Density of states near the Fermi level of TaWMo (Fmm2) as a function of thickness of a film with (010) faces

Goal: find the thickness of a film with (010) faces at which the density of states near the Fermi level of TaWMo (Fmm2) reaches 1.181 states/eV per atom, within 0.020 states/eV per atom. Calculations with PBE in Quantum ESPRESSO. The grid of settings is fixed at 4.6, 6.9, 9.2 and 11.5 Å, so every run has to use one of these.

The starting run, at 11.5 Å, yields 0.720 states/eV per atom. Too low on the first run, which already used an extreme setting. The search can only continue on the opposite side. 9.2 Å gives 0.734 states/eV per atom. Moving further in the same direction, to 4.6 Å: 1.195 states/eV per atom. The target is met within tolerance after three runs. No further runs.

The table gives all runs described here, in chronological order.

```
thickness (Å),DOS within 0.2 eV of the Fermi level (states/eV per atom)
11.5,0.720
9.2,0.734
4.6,1.195
```